This example searches 12 crystals of four elements for an effective hole mass of 0.27 mₑ, within 0.06 mₑ. Using GPAW 26.7.0 with RPBE, we calculate the candidates one by one. These calculations start from structures that had been relaxed with PBEsol, not with the method used for the values themselves.

The table below lists the band gap of each candidate, taken from earlier calculations.

| candidate | band gap (eV) |
|---|---|
| GaInCdTe4 (I-4) | 1.098 |
| Sc2AlGaO6 (P-6m2) | 3.337 |
| Al3InSb2As2 (Pm) | 0.748 |
| Ba2ZrHfO6 (Fm-3m) | 3.443 |
| AlGa3In2N6 (Cm) | 1.210 |
| Cs2Pt3Se2S2 (Fmm2) | 1.473 |
| Si2As3PO14 (P1) | 2.697 |
| ScAlInN3 (P2_1) | 2.539 |
| AlGa3In2N6 (P31m) | 1.364 |
| AlGa3In4P8 (P3m1) | 1.050 |
| HfTiPb2O6 (P4/mmm) | 2.396 |
| ZnBeTeSe (P3m1) | 1.299 |

For crystals of four elements, a larger band gap has mostly gone together with a larger effective hole mass in earlier results. We use this to decide which candidate to try.

First we calculate Sc2AlGaO6 and obtain 1.18 mₑ.

This is above the target. A smaller band gap should help. HfTiPb2O6 has a band gap of 2.396 eV, and its result is 0.45 mₑ.

This is too high, so a crystal with a smaller band gap comes next: AlGa3In2N6 (P31m), with 1.364 eV. It gives 0.41 mₑ.

Too high. AlGa3In2N6 (Cm), with a smaller band gap of 1.210 eV, comes next. It yields 0.40 mₑ.

Too high. AlGa3In4P8, with a smaller band gap of 1.050 eV, comes next. It yields 0.28 mₑ.

Since the result lies within the tolerance of the target, this is the crystal we were searching for.